# Locating a specified formation energy among crystals of four elements

For 13 crystals of four elements, the formation energy is calculated with PBE in CP2K, candidate by candidate, until one reaches -0.5384 eV/atom within 0.1000 eV/atom.

For each candidate, the mean nearest-neighbour distance is already known from earlier calculations:

| candidate | mean nearest-neighbour distance (Å) |
|---|---|
| Na2SrTa2Te7 (I4/mmm) | 2.90 |
| NbMoCN (Pm) | 2.19 |
| Co2Pd2Si3Ge (Pm) | 2.34 |
| LaHfTaO6 (P312) | 2.05 |
| BaHgPbSe3 (P-6) | 2.95 |
| AlGaInSb3 (Cm) | 2.73 |
| BaCaHf2O6 (I-42m) | 2.20 |
| Ba5Sr3Zn4S12 (Pm) | 2.62 |
| ScCuSeO (Pmm2) | 2.15 |
| TiSnPb2O6 (I4/m) | 2.14 |
| Cd3HgPd3Sn (Pm) | 2.81 |
| Hf3CoPd2Ge3 (Amm2) | 2.57 |
| VInAsN (P3m1) | 2.27 |

Among crystals of four elements, a larger mean nearest-neighbour distance mostly goes with a higher formation energy, according to earlier results. This guides the choice of candidates.

Calculation of Hf3CoPd2Ge3 comes first and gives -0.7166 eV/atom.

The result lies below the target. Next is Ba5Sr3Zn4S12, whose mean nearest-neighbour distance of 2.62 Å is larger, and the calculation gives -1.7102 eV/atom.

Contrary to the rule of thumb, Ba5Sr3Zn4S12 lies further from the target, which shows that mean nearest-neighbour distance alone does not decide. The search goes on. Since the value is below the target, a crystal with a larger mean nearest-neighbour distance is chosen next. This is BaHgPbSe3, at 2.95 Å, and it gives -0.5686 eV/atom.

The result is close enough to the target, and the search stops at this crystal.